Using PBE+D3 in CP2K 2026.2, we calculate the shear modulus of 9 crystals that contain silicon one by one until a value of 121.3 GPa, within 4.0 GPa, is found. As a starting point, earlier calculations supply the volume per atom of each candidate, summarised below.

```
candidate    structure  volume per atom (Å³)
SiPb3             P3m1                36.765
SiSnC2          P6_3mc                13.314
ZnSiN2             R3m                10.648
SiC        zinc blende                10.360
SiC           wurtzite                10.375
SiGe2SnO8         Pmmm                10.054
SiC             P6_3mc                10.370
SiGeO4            Pmmm                 8.879
SiSnC2             R3m                13.892
```

The search is guided by a trend seen in earlier results for crystals that contain silicon, namely that those with a larger volume per atom mostly have a lower shear modulus. For SiSnC2 (R3m), the first candidate, the calculation yields 94.7 GPa. Too low. Following the rule of thumb, we move to a smaller volume per atom and calculate SiGe2SnO8 (10.054 Å³), which gives 120.2 GPa. With 120.2 GPa, SiGe2SnO8 lies within the tolerance, and the search ends after two runs.